# Mean nearest-neighbour distance of Zr2TiNbSi4 (Pmmm) as a function of strain along [001] under uniaxial stress

For Zr2TiNbSi4 (Pmmm), which strain along [001] under uniaxial stress gives a mean nearest-neighbour distance of 2.6353 Å, within 0.0005 Å? Each run is a PBE calculation in CP2K. The set of possible settings is fixed. It consists of -1, -0.5, 0, +0.5 and +1 %.

A first calculation at 0 % yields 2.6397 Å.
This is too high. One run does not show the direction. A second run at +1 % gives 2.6352 Å.
The tolerance is met. The search stops here.
By interpolation, the value would be exactly 2.6353 Å at about +0.978 %.